### The transverse speed of sound of crystals of space group Cm and the search for a target value

Among 12 crystals of space group Cm, the aim was to find one with a transverse speed of sound of 2.957 km/s, within 0.090 km/s. Each candidate was calculated separately with PET-OMat-S in UPET. For each candidate, the volume per atom was known from earlier calculations. The values were as follows.

```
candidate    volume per atom (Å³)
Ba3SrPb4                     41.7
AlGaInN3                     12.7
Al2GaIn3N6                   13.5
Ga3In2Sb4As                  31.1
Co2RhIr                      12.6
Fe2NiPdB2                     9.8
TaSi4C5                      11.2
Cd5SeS4                      26.9
Sc2Sn2Se5                    26.7
Si3Ge5SnPb                   25.4
Au4AsP5                      19.9
GePb3C2                      23.3
```

For crystals of space group Cm, earlier results had shown that a larger volume per atom mostly went with a lower transverse speed of sound. The next candidate was chosen with this in mind.

The first calculation was for Sc2Sn2Se5, and the result was 2.094 km/s. Because the result was too low, the search turned to a smaller volume per atom. Au4AsP5, with a volume per atom of 19.9 Å³, gave 1.845 km/s. The result for Au4AsP5 did not follow the rule of thumb and moved away from the target. Other factors besides the volume per atom must have played a part, and the search went on. Since the result was below the target, I moved to a smaller volume per atom and took Fe2NiPdB2 (9.8 Å³). This gave 2.980 km/s. This was the crystal that was being looked for, so the search ended.